Target elastic constant C44 among crystals of space group P3m1 that contain nitrogen

This record asks which of 10 crystals of space group P3m1 that contain nitrogen has an elastic constant C44 of 124.25 GPa, to within 6.00 GPa. The elastic constant C44 is calculated for one candidate at a time with PET-MAD-S 1.6 in UPET. The table below lists the volume per atom of each candidate, taken from earlier calculations.

\begin{tabular}{lr}
\hline
candidate & volume per atom (Å³) \\
\hline
ScAlIn2N4 & 13.98 \\
Hf2VCN2 & 10.92 \\
ZrTa5CN5 & 10.93 \\
AlWCN & 11.72 \\
TaMo2CN2 & 10.49 \\
InB3N4 & 7.95 \\
In6PN5 & 16.96 \\
ZnSiN2 & 10.43 \\
AlIn2As2N & 21.79 \\
Al2Ga3BiN6 & 12.30 \\
\hline
\end{tabular}

Earlier work on crystals of space group P3m1 that contain nitrogen suggests that their volumes per atom and elastic constants C44 mostly move in opposite directions, a larger volume per atom going with a lower elastic constant C44. That guided the selection here.

The first candidate is AlWCN, with an elastic constant C44 of 54.26 GPa.

With the result too low, the next choice is InB3N4, which has a smaller volume per atom (7.95 Å³). The calculation gives 120.83 GPa.

As this is close enough to the target of 124.25 GPa, no further crystals were examined.